**Searching point defects in crystals that contain aluminium for a wanted substitution energy**

The task is to find, among 9 point defects in crystals that contain aluminium, a crystal with a substitution energy of 3.7 eV give or take 0.1 eV. We work through the candidates one by one, using SevenNet-l3i5+D3(BJ) in SevenNet 0.13.0.

The table below gives the distance to the site's neighbours for each candidate, taken from earlier calculations.

| candidate | crystal structure | defect | mean distance to neighbours (Å) |
|---|---|---|---|
| AlN | wurtzite | Ge-doped, +2.4% biaxial strain in the (0001) plane, cell of 48 atoms | 2.29 |
| La2YAlO6 | R-3 | Ca-doped, cell of 40 atoms | 2.27 |
| Al4TeSe2S | P3m1 | Br-doped, cell of 32 atoms | 2.59 |
| Al4TeSeS2 | P3m1 | P-doped, cell of 32 atoms | 2.31 |
| TaAlFe2 | Heusler | Au-doped, cell of 32 atoms | 2.65 |
| AlGa3Sb4 | R3m | Sn-doped, cell of 32 atoms | 2.82 |
| Al4In3As4P3 | R3m | Ge-doped, cell of 56 atoms | 2.54 |
| Al2GaF9 | Cmmm | O-doped, cell of 24 atoms | 1.82 |
| Al2Ru | Fddd | Ga-doped, cell of 48 atoms | 2.64 |

Earlier results show that, for point defects in crystals that contain aluminium, the substitution energy is mostly lower where the distance to the site's neighbours is larger. This is the rule we use to pick candidates.

First up is Au-doped TaAlFe2. Its substitution energy is 1.3 eV. The value lies below the target, so we turn to P-doped Al4TeSeS2, whose distance to the site's neighbours of 2.31 Å is smaller. It comes out at 2.1 eV. The result is below the target. We therefore move to a smaller distance to the site's neighbours and try Ca-doped La2YAlO6 (2.27 Å), which gives 2.5 eV. Too low. The next candidate should have a smaller distance to the site's neighbours, so we pick O-doped Al2GaF9, with 1.82 Å, and get 3.7 eV. That makes this crystal the one we wanted, and the search is done.